## Ti2Mo5 (Fmmm): matching a target lattice parameter c by varying the share of Mo replaced by Ta

We searched for the share of Mo replaced by Ta that gave Ti2Mo5 (Fmmm) a lattice parameter c of 31.7867 Å, within 0.0100 Å. The calculations used EAM in LAMMPS. Runs were possible only at 0, 5, 10 and 20 %.

The first run was at 20 %. It gave 31.9203 Å. The first run had used the setting at one end of the range. Its result was too high. Only settings on one side were left. The next was 10 %. It gave 31.7814 Å. That fell within the tolerance. No further run was needed.